## Which pressure gives the wanted lattice parameter a for CrSb (NiAs type)

The lattice parameter a of CrSb (NiAs type) should come to 3.79 Å, within 0.01 Å. The question is which pressure achieves this. Runs with LDA in VASP 6.6.1 are used to find out. The search is limited to 0, 2.5, 5, 7.5 and 10 GPa. Runs cannot be made at any other setting.

The opening run uses 0 GPa. It yields 3.90 Å. So far the result is too high. Since pressure usually shortens the lattice parameters, the search moves to 2.5 GPa. That run gives 3.87 Å. The last two runs define a straight line. It meets the target near 9.2 GPa. The run is made at 10 GPa, the nearest setting, and gives 3.79 Å. This lies within the tolerance. The search took three runs.

The table lists all runs described above. They appear in the order they were made.

| pressure (GPa) | a (Å) |
|---|---|
| 0 | 3.90 |
| 2.5 | 3.87 |
| 10 | 3.79 |